# Crystals that contain gallium: identification of a crystal with a specified band gap

Which of 13 crystals that contain gallium has a band gap of 2.242 eV within 0.100 eV? To answer this, the band gap was calculated candidate by candidate using PBEsol in Quantum ESPRESSO.

Earlier calculations give the following values of the volume per atom for the candidates.

| candidate | structure | volume per atom (Å³) |
|---|---|---|
| Ga2SbAs | P3m1 | 25.530 |
| Ga3PN2 | P-1 | 14.230 |
| La2AlGaO6 | I4/m | 11.174 |
| GaIn2Sb3 | Imm2 | 32.416 |
| AlGa3O6 | Pm | 10.048 |
| Al2GaAsN2 | P3m1 | 13.759 |
| Ga4SbAs3 | P-43m | 24.109 |
| Ga2PbO4 | Cc | 15.060 |
| Sc2GaInN4 | I4/mmm | 11.134 |
| Al3Ga2InAs3P3 | Cm | 22.280 |
| Ti2GaB | P6_3/mmc | 14.390 |
| YAl2Ga4InN8 | Cm | 12.321 |
| GaPb2SbO6 | P4/mmm | 12.529 |

Earlier results for crystals that contain gallium show that those with a larger volume per atom mostly have a smaller band gap. This trend guided the choice of candidates.

First, GaPb2SbO6 was calculated. The result is 0.641 eV.

Since the value falls short of the target, Sc2GaInN4 was taken next because of its smaller volume per atom of 11.134 Å³. The result is 0.194 eV.

Against the rule of thumb, Sc2GaInN4 lies further from the target. Other factors than the volume per atom evidently matter. The search continues. To raise the result, a candidate with a smaller volume per atom was selected: AlGa3O6, with 10.048 Å³. It gives 2.289 eV.

This crystal meets the criterion, and the search stops here.